BN (Fmm2): the biaxial strain in the (010) plane that gives a density of 2.107 g/cm³ within 0.008 g/cm³ is sought. Each run uses GFN1-xTB in tblite. The available settings are 0, +1.5, +3 and +4.5 %, and no others can be run.

First run at 0 % gives 2.219 g/cm³. Current result: too high. Because stretching a crystal usually lowers its density, +3 % is the setting to try next. The run gives 2.106 g/cm³. That meets the target of 2.107 g/cm³ within tolerance. Search closed after two runs. Interpolated setting for exactly 2.107 g/cm³: about +2.97 %.